The task is set for BaSrO2 (P-6m2). At which share of Sr replaced by Ca does its lattice parameter a come to 3.7011 Å, within 0.0060 Å? Calculations with SevenNet-0 in SevenNet are used to answer this. Only the settings 0, 33.3, 66.7 and 100 % are available for runs.

At 66.7 %, a first value of 3.6552 Å is obtained. The value is too low. Which way to go cannot be told from one run. A second run at 100 % gives 3.6112 Å. By a linear estimate, about 32 % is needed. This is rounded to 33.3 %. There, 3.6997 Å is obtained. The target of 3.7011 Å is therefore reached within the tolerance. The search stops here.